### Target band gap within a group of crystals of space group Cc that contain oxygen

Among 12 crystals of space group Cc that contain oxygen, which one has a band gap of 1.701 eV, within 0.100 eV? PBE calculations in the unnamed plane-wave code are run for one candidate at a time.

From earlier calculations, the candidates have the following values of volume per atom.

| candidate | volume per atom (Å³) |
|---|---|
| Lu4NbAlO10 | 14.5 |
| GaCuSiO4 | 11.8 |
| HfTiN2O | 11.7 |
| ScBSO2 | 12.7 |
| SiGeN2O | 13.2 |
| W2CO | 10.7 |
| Lu4NbInO10 | 15.7 |
| ZrTiN2O | 11.8 |
| ScBS2O | 15.1 |
| TaAlN2O | 16.6 |
| Lu4NbGaO10 | 14.9 |
| Li2VO3 | 8.5 |

Among crystals of space group Cc that contain oxygen, those with a larger volume per atom mostly have a larger band gap. The search uses this. First candidate: W2CO, with 0.000 eV. Too low, so the search moves to a larger volume per atom. SiGeN2O has 13.2 Å³ and gives 3.481 eV. That is too high. So the next candidate has a smaller volume per atom: HfTiN2O, with 11.7 Å³. It gives 1.774 eV. This is the one that was looked for, with the target of 1.701 eV met.